### The biaxial strain in the (10-10) plane that gives HfFe6Ge6 (P6/mmm) a chosen maximum atomic spin moment

At which biaxial strain in the (10-10) plane does the maximum atomic spin moment of HfFe6Ge6 (P6/mmm) come to 2.29 μB, within 0.01 μB? Calculations with SCAN in VASP 6.6.1 answer this. The crystal structures come from an earlier relaxation with a different method, PBEsol. Only the settings -2.4, -1.6, -0.8 and 0 % are available for this search.

A first run at 0 % returns 2.32 μB. The first result, from a setting at the end of the range, lies above the target. The remaining settings all lie on one side, and the search picks -0.8 % from them. This run returns 2.29 μB. The value falls within the tolerance of the target, which ends the search.